We searched 13 crystals of space group Cm for one with an effective hole mass of 3.536 mₑ, to within 0.100 mₑ. Candidates were calculated one after the other with PBE in GPAW 26.7.0. All structures were taken from an earlier relaxation with PBEsol.

The table below gives the band gap for each candidate, as obtained in earlier calculations.

| candidate | band gap (eV) |
|---|---|
| Y3Ga2InN6 | 1.3 |
| MnCdSeS | 0.3 |
| AlGaInSb3 | 0.4 |
| Al3InB2P6 | 0.5 |
| NaLuC4 | 2.2 |
| AlGaInP3 | 1.6 |
| AlIn3O6 | 1.2 |
| AlGaInAs3 | 0.6 |
| ZnCd3HgSe5 | 0.3 |
| KPH2SO3 | 4.8 |
| Ba3HfAl2O8 | 2.8 |
| Al2In3SbP4 | 0.8 |
| AlGa3In2P6 | 1.4 |

The choice is guided by earlier results for crystals of space group Cm: those with a larger band gap mostly also have a larger effective hole mass.

For the first candidate, MnCdSeS, the calculation yields an effective hole mass of 0.211 mₑ.

The value lies below the target. A crystal with a larger band gap is therefore next: NaLuC4, whose band gap is 2.2 eV. It gives 3.487 mₑ.

The value for NaLuC4, 3.487 mₑ, lies within the tolerance of the target, so the search stops here after two runs.